This search covers 12 crystals that contain gallium. The target maximum zone-centre phonon frequency without LO shift is 336 cm⁻¹, with a tolerance of 3 cm⁻¹. One candidate at a time is calculated with PBE+D3(BJ), using the unnamed plane-wave code. We already have the bulk modulus of each candidate from earlier calculations. The values are as follows.

| candidate | structure | bulk modulus (GPa) |
|---|---|---|
| Ga4Te2SeS | P3m1 | 30 |
| Ga3InS4 | P3m1 | 33 |
| Ga3InTe4 | P3m1 | 26 |
| Ga3InSeS3 | P3m1 | 32 |
| Ga3SeS2 | C2/m | 33 |
| GaSe | R3m | 31 |
| GaS | P6_3/mmc | 34 |
| Ga2SeS | P-3m1 | 33 |
| GaInSe2 | C2/m | 29 |
| GaIn3Se3S | P3m1 | 28 |
| GaCuCl4 | P2/m | 22 |
| Al3Ga5Se8 | P3m1 | 31 |

Earlier results for crystals that contain gallium show a pattern. Those with a higher bulk modulus mostly have a higher maximum zone-centre phonon frequency without LO shift. This guides our choice among them. GaIn3Se3S is the first candidate. It gives a maximum zone-centre phonon frequency without LO shift of 275 cm⁻¹. Since the result is too low, the next candidate has a higher bulk modulus. It is Ga3InS4, whose bulk modulus is 33 GPa. The calculation gives 345 cm⁻¹. Drawing a straight line through the two latest results gives a bulk modulus of about 32 GPa. The nearest candidate left is Ga3InSeS3, with a bulk modulus of 32 GPa. Its result is 336 cm⁻¹. The result lies within the tolerance. So this is the crystal sought.